Calculations with PBEsol+D3(BJ) in SIESTA 5.4.2 were used to determine at which biaxial strain in its plane the ionisation energy of SnS2 (single layer) came to 6.765 eV, within 0.010 eV. Runs were possible at 0, +1.5, +3 and +4.5 % and at no intermediate or further settings.

The search began at 0 %, which gave 6.647 eV.
At the outermost setting the value was too low. This left the settings on one side only, and of these +3 % was taken next. It gave 6.869 eV.
A straight line through the last two runs reached the target at about +1.6 %. The nearest available setting was +1.5 %, which gave 6.768 eV.
The result lay within the tolerance of the target, so the search for 6.765 eV was complete after three runs.